### Search for the shear strain between [100] and [010] that gives TiSi (Pnma) the wanted mean nearest-neighbour distance

Here the question is at what shear strain between [100] and [010] the mean nearest-neighbour distance of TiSi (Pnma) comes to 2.4652 Å within 0.0007 Å, and it is answered by HSE06 calculations run in the unnamed code. At 0, +1.12, +2.25 and +3.38 %, and at no other setting, runs could be performed.

At +3.38 %, the initial value is 2.4497 Å.

At the outermost setting the value already fell short of the target, which leaves settings on one side only. Of these, +1.12 % is run next, with a result of 2.4649 Å.

Since this is within the tolerance, no further runs are needed, and the search is complete after two runs.